Using PBEsol in VASP, we calculate the refractive index of 16 crystals that contain nitrogen one by one until one reaches 3.2, within 0.1. For each candidate, the band gap is already known from previous calculations:

```
candidate            band gap (eV)
Al3In2BN6 (P1)                 2.3
HfNF (half-Heusler)            3.9
NaNO2 (Imm2)                   2.4
Sc2AlInN4 (Pmm2)               1.2
Al5C3N (P6_3/mmc)              1.4
TiBN2Cl (I-4m2)                1.3
ZnCdC2N4 (P-3m1)               2.1
Sc2AlInN4 (P3m1)               1.7
HfTiN2F2 (P-4m2)               2.2
GaInB2N4 (Cm)                  1.9
NaNbN2 (R-3m)                  1.0
CuTeCN (R3m)                   1.4
YAlInN3 (P3m1)                 1.5
GaB2N3 (Imm2)                  2.8
Ti2SiGeN4O2 (P1)               2.5
MgGa2GeN4 (I-4)                2.0
```

To choose among the candidates, we use what earlier results for crystals that contain nitrogen show: a larger band gap mostly comes with a lower refractive index. For CuTeCN, the first candidate, the calculated refractive index is 2.3. The result falls short, and the next choice is Sc2AlInN4 (Pmm2), whose band gap of 1.2 eV is smaller. It yields 2.9. A linear estimate through the last two results gives a band gap of about 1.1 eV. Next is NaNbN2, with 1.0 eV, the closest among the remaining candidates. The result is 3.3. The search ends with this crystal, after three runs.